Task: find which of 9 crystals that contain cobalt has a maximum zone-centre phonon frequency without LO shift of 222.2 cm⁻¹, within 10.0 cm⁻¹. Maximum zone-centre phonon frequency without LO shift calculated one candidate at a time with MACE-MPA-0 in MACE 0.3.16.

Mean nearest-neighbour distance for each candidate, from earlier calculations:

| candidate | structure | mean nearest-neighbour distance (Å) |
|---|---|---|
| CoAg3 | P-6m2 | 2.7817 |
| VCo2NiSi2 | P2_1/m | 2.3107 |
| Mn3Ga2Co6Sn | P-3m1 | 2.4729 |
| Al4CoPt | P4/mmm | 2.4780 |
| Co4Ni4CN | P4/mmm | 1.9919 |
| CoNiB | Fmmm | 2.1210 |
| CoWSi2 | P4/mmm | 2.4616 |
| CoHgPt2O4 | P2/m | 1.9818 |
| Al8CoNi4Pt | P2/m | 2.4338 |

For crystals that contain cobalt, earlier results give a trend: where the mean nearest-neighbour distance is larger, the maximum zone-centre phonon frequency without LO shift is mostly lower. The choice of candidates follows this.

VCo2NiSi2 first. Result 388.4 cm⁻¹.

Too high, so the search moves to a larger mean nearest-neighbour distance. Al4CoPt, with 2.4780 Å, gives 374.3 cm⁻¹.

Above target. The next candidate, CoAg3, has a larger mean nearest-neighbour distance of 2.7817 Å and returns 181.6 cm⁻¹.

End of search, no crystal found. Bounds on mean nearest-neighbour distance implied by the results and the guiding rule: 2.4780 Å to 2.7817 Å. No untried candidate lies inside these bounds. Closest: CoAg3 (181.6 cm⁻¹).